# Search over strain along [11-20] under uniaxial stress for a target transverse strain of Cu3AuSn4 (P-3m1)

Calculations with PBEsol in VASP 6.6.1 were used to find the strain along [11-20] under uniaxial stress giving Cu3AuSn4 (P-3m1) a transverse strain of −0.39 %, within 0.04 %. Runs were possible only at the following settings: -1, -0.5, +0.5 and +1 %.

The run at +0.5 % came first and gave −0.21 %. The value so far was too high. Since a crystal that is stretched in one direction usually shrinks across it, the next run used +1 %, which gave −0.39 %. That met the target of −0.39 % within the tolerance, so the search stopped.